Target: a band gap of 2.5 eV ± 0.1 eV, sought among 13 crystals that contain aluminium. Each candidate is a separate PBE0@PBE calculation in GPAW. Geometry relaxation was done separately with PBEsol, and the resulting structures were used as they stood.

Each candidate's mean atomic mass, known in advance, is as follows.

| candidate | structure | mean atomic mass (u) |
|---|---|---|
| Al2GaInSe6 | Pm | 71.2 |
| SrZrAl2O6 | P4/mmm | 32.9 |
| YAlIn2N4 | Pm | 50.2 |
| AlIn2Sb3 | P3m1 | 103.7 |
| AlInGeSnO6 | R3 | 42.9 |
| AlIn3SbP3 | R3m | 73.3 |
| Zn2AlGa3O8 | R-3m | 35.4 |
| AlInAs2 | I-42d | 72.9 |
| Al4GaInN6 | P3m1 | 31.4 |
| Al3In2As5 | Imm2 | 68.5 |
| AlGa2As3 | Cm | 65.2 |
| Li2AlInS4 | I-4 | 35.5 |
| Al3GaAs2P2 | P-4m2 | 45.3 |

Among crystals that contain aluminium, a higher mean atomic mass has mostly gone with a smaller band gap in earlier results. The search used this as a guide.

A first calculation for AlInAs2 returns 2.1 eV. The value is below the target, so AlGa2As3 is chosen for its lower mean atomic mass of 65.2 u. Its result is 2.0 eV. AlGa2As3 did not follow the expected tendency and moved away from the target, so mean atomic mass is only a partial guide. Further candidates follow. As the result falls short of the target, the next candidate has a lower mean atomic mass. YAlIn2N4 (50.2 u) yields 2.5 eV. As this is close enough to the target of 2.5 eV, no further crystals were examined.